This search covers 8 crystals with the Heusler structure that contain nickel. It looks for a Young's modulus of 175 GPa, within 4 GPa. Each run is an r2SCAN calculation in the unnamed plane-wave code for a single candidate. Known values of the formation energy from earlier calculations are listed for all candidates.

| candidate | formation energy (eV/atom) |
|---|---|
| Ni2AgSn | 0.010 |
| Ni2AuSn | -0.057 |
| AlNi2W | -0.139 |
| AlGaNi2 | -0.524 |
| AlNi2Mo | -0.179 |
| Al2CoNi | -0.622 |
| NbNiMo2 | 0.259 |
| TiAlNi2 | -0.641 |

Among crystals with the Heusler structure that contain nickel, a higher formation energy mostly goes with a lower Young's modulus. Earlier results show this. The search uses it as a guide.

The first candidate is Ni2AgSn. Its Young's modulus comes out as 99 GPa. The result falls short. The search moves to a lower formation energy. The candidate is AlGaNi2, at -0.524 eV/atom. The result is 173 GPa. This crystal matches the target of 175 GPa. The search is complete after two runs.